It is to be determined at which share of Ge replaced by C the mean nearest-neighbour distance of SiGe (zinc blende) reaches 2.001 Å, within 0.030 Å. This is answered by calculations with PBEsol in VASP 6.6.1. Calculations can be performed only at 0, 25, 50, 75 and 100 %.

The initial setting is 100 %, for which the calculation gives 1.888 Å. The first run was made at the extreme setting of the range, and the value obtained there was too low. Only settings on one side remain, so 50 % is run next. It gives 2.059 Å.

The last two runs are joined by a straight line, which meets the target at roughly 67 %. A run at 75 %, the nearest available setting, yields 1.991 Å. The target is thereby met within the tolerance, so no further runs are made.